Setting the band gap of MgGa2GeN4 (I-4) by adjusting the biaxial strain in the (001) plane

The task is to find the biaxial strain in the (001) plane that brings the band gap of MgGa2GeN4 (I-4) to 1.994 eV within 0.005 eV. I use PBEsol in VASP for each run. I can only carry out calculations at -0.75, 0, +0.75 and +1.5 % and at no other setting.

At 0 % I obtain 1.963 eV. The result falls short of the target. I do not yet know the direction, so I try +1.5 % next, giving 1.892 eV.

From the last two points, a straight line gives roughly −0.65 %. The closest setting I can use is −0.75 %, and it gives 1.996 eV. That is close enough to the target of 1.994 eV, and I stop.